At which pressure does the density of HgF2 (fluorite) reach 10.0 g/cm³, within 0.1 g/cm³? We answer this with PBEsol calculations in VASP 6.6.1. No setting other than 0, 2.5, 5 and 10 GPa can be sampled.

The first run, at 0 GPa, gives 9.3 g/cm³. The value obtained so far is too low. It is known that pressure raises the density, so the search moves to 2.5 GPa and obtains 9.5 g/cm³.

From a straight line through the last two runs, the target lies near 8.8 GPa. Running at the nearest setting, 10 GPa, yields 10.0 g/cm³. This value falls inside the tolerance, which concludes the search.